Target lattice parameter a for Ga4C (P-43m): a search over pressure

Using VASP 6.6.1 with r2SCAN, the search determines the pressure at which the lattice parameter a of Ga4C (P-43m) equals 4.172 Å, within a tolerance of 0.006 Å. Runs are possible only at the following settings: 0, 2, 4, 6 and 8 GPa.

The initial run is made at 0 GPa and returns 4.296 Å. The value obtained so far is too high. Because pressure usually shortens the lattice parameters, the search moves to 4 GPa, which gives 4.226 Å. Drawing a straight line through the two most recent results puts the target near 7.1 GPa, so the next run uses the closest available setting, 8 GPa, and obtains 4.172 Å. Since the result falls inside the tolerance, the search is complete after three runs.